The volume per atom of HgZnTe2 (P-4m2) as a function of biaxial strain in the (110) plane: search for the target value

For HgZnTe2 (P-4m2), the biaxial strain in the (110) plane giving a volume per atom of 33.77 Å³ within 0.08 Å³ is located with PET-OMat-S calculations in UPET 0.3.1. Runs are restricted to -3, -1.5, 0, +1.5 and +3 %, and no other settings can be used.

At −3 %, a value of 32.20 Å³ is obtained.
It is known that stretching a crystal usually gives it more volume. With the current value too low, 0 % was therefore chosen next, and 33.06 Å³ was obtained.
The linear estimate based on the last two runs is +2.5 %. Taking the nearest available setting, +3 %, yields 33.81 Å³.
With this, 33.77 Å³ is matched within the tolerance after three runs, and the search is closed.

Listed below are all of the runs mentioned, in the order in which they were performed.

| strain (%) | volume per atom (Å³) |
|---|---|
| −3 | 32.20 |
| 0 | 33.06 |
| 3 | 33.81 |